Calculations with rev-vdW-DF2 in CP2K were performed for one candidate at a time, in order to identify among 12 crystals of space group Pmn2_1 one whose minimum direct gap is 0.48 eV, within 0.05 eV. The mean nearest-neighbour distance of each candidate, as known from earlier calculations, is listed in the following table.

```json
[
  {"candidate": "CdSe4S", "mean nearest-neighbour distance (Å)": 2.4080},
  {"candidate": "GeSnTe2", "mean nearest-neighbour distance (Å)": 2.9117},
  {"candidate": "GeSnSe2", "mean nearest-neighbour distance (Å)": 2.7120},
  {"candidate": "SrSiS2F2", "mean nearest-neighbour distance (Å)": 2.0197},
  {"candidate": "Al2AsP", "mean nearest-neighbour distance (Å)": 2.4048},
  {"candidate": "Sn2SeS", "mean nearest-neighbour distance (Å)": 2.7482},
  {"candidate": "RuAsP", "mean nearest-neighbour distance (Å)": 2.3595},
  {"candidate": "Ga2AsP", "mean nearest-neighbour distance (Å)": 2.4076},
  {"candidate": "Mo2SeS3", "mean nearest-neighbour distance (Å)": 2.4438},
  {"candidate": "SiSnS2F2", "mean nearest-neighbour distance (Å)": 2.0167},
  {"candidate": "GeSnTeSe", "mean nearest-neighbour distance (Å)": 2.7824},
  {"candidate": "CaSe4S", "mean nearest-neighbour distance (Å)": 2.4543}
]
```

In the search, use was made of the tendency, seen in earlier results for crystals of space group Pmn2_1, of a larger mean nearest-neighbour distance to go mostly with a smaller minimum direct gap. The first candidate is CaSe4S, whose minimum direct gap was calculated as 0.38 eV. Too low a result led to the choice of a crystal with a smaller mean nearest-neighbour distance, namely CdSe4S (2.4080 Å), which yielded 0.45 eV. The search was accordingly concluded, this crystal being the one that was looked for.